For Pd (fcc), we search for the pressure that yields an electron mean free path at 300 K of 8.21 nm within 0.05 nm, running r2SCAN calculations in the unnamed plane-wave code. Only the settings 0, 2, 4, 6 and 8 GPa enter the calculations, so the answer must come from among them.

We begin at 8 GPa and obtain 8.73 nm. With the first run at the edge of the range and its value too high, every remaining candidate lies on one side. The search turns to 6 GPa and obtains 8.51 nm. Drawing a straight line through the two latest results puts the target near 3.3 GPa. At 4 GPa, the closest setting on offer, the result is 8.30 nm. The last step helps but does not reach the target. Moving on to 0 GPa yields 7.82 nm. Since the runs at 0 GPa and 4 GPa bracket the target, we try 2 GPa, which lies between them, and obtain 8.06 nm. The search ends without a match. Settings 2 GPa and 4 GPa bracket the target of 8.21 nm, yet both miss it by more than the tolerance. The nearer result belongs to 4 GPa, at 8.30 nm, and a straight line through the two results crosses the target at about 3.3 GPa.